The goal is a band gap of 1.787 eV, within 0.100 eV. We test 12 crystals that contain calcium one by one, using PW91 in SIESTA. We used structures relaxed with PBEsol. The known mean atomic masses of the candidates are as follows.

```
candidate           mean atomic mass (u)
CaTi2PbS6 (P4/mmm)                    54
SrCaTi2O6 (P4mm)                      32
BaCaTi2O6 (P4/mmm)                    37
CaIrSi3 (I4mm)                        63
SrCaZr2O6 (Pmm2)                      41
Ca4ZnO5 (R-3m)                        31
Ca3AsN (Pnma)                         42
CaNi2Si2 (I4/mmm)                     43
Ca4AsPO (P4/mmm)                      40
Ca4As2O (I4/mmm)                      47
CaTi4P6O24 (R-3)                      23
CaCu2 (I4/mmm)                        56
```

This trend holds for crystals that contain calcium in earlier results: a higher mean atomic mass mostly means a smaller band gap. It guides the next choice. The search begins with CaIrSi3, which gives 0.000 eV. Since this is too low, a crystal with a lower mean atomic mass is taken next: Ca4As2O, with a mean atomic mass of 47 u, which gives 1.251 eV. Linear estimate: a mean atomic mass of about 40 u. Nearest remaining candidate: Ca4AsPO, at 40 u. Result: 1.240 eV. The result for Ca4AsPO moved away from the target, against the rule of thumb. So mean atomic mass is not all that counts. The search goes on. Since the value is too low, we try BaCaTi2O6. Its mean atomic mass of 37 u is lower. The result is 1.822 eV. It meets the target within the tolerance. The search ends after four runs.